# The biaxial strain in the (110) plane at which Hf2CuAuSi4 (P-4m2) reaches the wanted volume per atom

The volume per atom of Hf2CuAuSi4 (P-4m2) should come to 15.693 Å³, within 0.030 Å³. I searched for the biaxial strain in the (110) plane that does this, using PET-MAD-S 1.6 in UPET 0.3.1. We can only run it at -0.8, 0, +0.8 and +1.6 %.

First I tried 0 %. The result was 15.883 Å³. So far the value is too high. Since stretching a crystal usually gives it more volume, the next setting should be -0.8 %. It gives 15.702 Å³. This lies within the tolerance of the target. The search took two runs.